The question addressed here is at which thickness of a hydrogen-capped film with (001) faces the band gap of Si (diamond) comes to 1.717 eV, allowing a deviation of 0.040 eV. Calculations with r2SCAN, run in VASP, are used to answer it. Calculations in this data set can be run only at 5.4, 6.8, 8.2 and 9.5 Å, and no intermediate settings are available.

The first run, at 9.5 Å, gives 1.534 eV. The search began at one end of the settings, where the result turned out too low. Only one direction was left open after that, and the following run, at 6.8 Å, gave 1.926 eV. The target now lies between the results at 6.8 Å and 9.5 Å, so the next run is at 8.2 Å, between the two, and gives 1.719 eV. The result falls within the tolerance around the target 1.717 eV, which ended the search after three runs.